### Finding the right biaxial strain in the (110) plane for a target minimum direct gap in HfTiO4 (P-42_1m)

At which biaxial strain in the (110) plane does the minimum direct gap of HfTiO4 (P-42_1m) come to 2.507 eV, within 0.005 eV? I tried to answer this with PBE calculations in CP2K. The settings available to me were limited to -2.4, -1.6, -0.8 and 0 %.

The first calculation, at 0 %, comes out at 2.431 eV. Because I had started at an extreme setting and fallen short, there was only one direction left to go. I moved to -0.8 % and obtained 2.461 eV.

By a straight line through the last two points, the target should lie around -2.03 %. At -2.4 %, the nearest setting, the result is 2.519 eV. -2.4 % and -0.8 % lie on either side of the target, so -1.6 % is the natural next step. It gives 2.493 eV. Neither -2.4 % nor -1.6 % comes close enough, even though these neighbouring settings bracket the target of 2.507 eV. Of the two, -2.4 % gets nearer, with 2.519 eV. Drawing a straight line between their results, I estimate the target would be reached at about -2.03 %.